The task is to find the biaxial strain in the (001) plane at which the minimum optical phonon frequency of PtO2 (Pnnm) reaches 165.49 cm⁻¹, within 0.60 cm⁻¹. PBE calculations in VASP provide the answer. The available runs cover -2.4, -1.2, 0, +1.2 and +2.4 % and no settings in between.

Starting at 0 %, the result is 170.03 cm⁻¹. Too high. Since one point does not fix the direction, a second run at -2.4 % follows and yields 175.92 cm⁻¹.

The straight line through the two latest runs hits the target at about +1.8 %. We take +2.4 %, the nearest setting, and obtain 163.68 cm⁻¹. A straight line through the last two runs reaches the target at about +1.7 %. The nearest available setting is +1.2 %, which gives 166.90 cm⁻¹. The available settings do not include one that hits the target. Settings +1.2 % and +2.4 % are adjacent and their results enclose 165.49 cm⁻¹, but both miss the tolerance. Setting +1.2 % gives the closer value, 166.90 cm⁻¹. A straight line through the two results crosses the target at about +1.7 %.